To find out which strain along the line at right angles to a shortest lattice vector under uniaxial stress gives TiSeS (single layer) a mean nearest-neighbour distance of 2.4660 Å, within 0.0002 Å, we carry out a series of r2SCAN calculations in GPAW. Calculations are available only at the following settings: -1.5, 0, +1.5 and +3 %.

A first calculation at 0 % yields 2.4652 Å.

With the result too low, we can rely on a simple physical fact: stretching a crystal usually moves its atoms apart. The setting that this suggests next is +3 %, and it gives 2.4661 Å.

The result lies within the tolerance of the target value, so no further runs are needed.

Interpolated between the runs, the setting for exactly 2.4660 Å is about +2.67 %.